For Sc2InN3 (C2/m), the biaxial strain in the (001) plane is varied until the minimum direct gap reaches 0.907 eV, within 0.008 eV. Each value comes from LDA in VASP. Only the settings -2.4, -1.6, -0.8 and 0 % are available for runs.

The first run, at -1.6 %, gives 0.857 eV. The result lies below the target. To find the direction, a second run at -0.8 % follows, giving 0.908 eV. That is close enough to the target of 0.907 eV, and no further runs are needed. Between the runs, exactly 0.907 eV corresponds to about -0.816 %.